We search 14 crystals of space group P-6m2 that contain sulfur for an elastic constant C13 of 21 GPa, allowing a tolerance of 1 GPa. Each candidate is treated individually with the unnamed plane-wave code at the PBE+D3(BJ) level. For each candidate, the mean nearest-neighbour distance has been determined in earlier calculations. These values are collected below.

| candidate | mean nearest-neighbour distance (Å) |
|---|---|
| WMoS4 | 2.4035 |
| WSeS | 2.4617 |
| NbWMo2S8 | 2.4179 |
| GaInS2 | 2.4418 |
| ZrMoS4 | 2.4846 |
| In2SeS | 2.5971 |
| ReTeS | 2.5533 |
| ZrWTe2S2 | 2.6496 |
| TaTeS | 2.6402 |
| WMo3S8 | 2.4015 |
| NbWTe2S2 | 2.6012 |
| TaMoSe2S2 | 2.4957 |
| TaNbW2Se4S4 | 2.5000 |
| WMoSe2S2 | 2.4687 |

The choice of the next candidate is informed by earlier results for crystals of space group P-6m2 that contain sulfur, in which the elastic constant C13 tends to be higher where the mean nearest-neighbour distance is larger.

For the first candidate, TaTeS, the calculation yields 24 GPa.

With the result too high, In2SeS is selected for its smaller mean nearest-neighbour distance (2.5971 Å). Its calculated value is 13 GPa.

The value lies below the target. The next candidate, NbWTe2S2, has a larger mean nearest-neighbour distance of 2.6012 Å and gives 22 GPa.

With this result, the desired crystal has been found after three runs in total.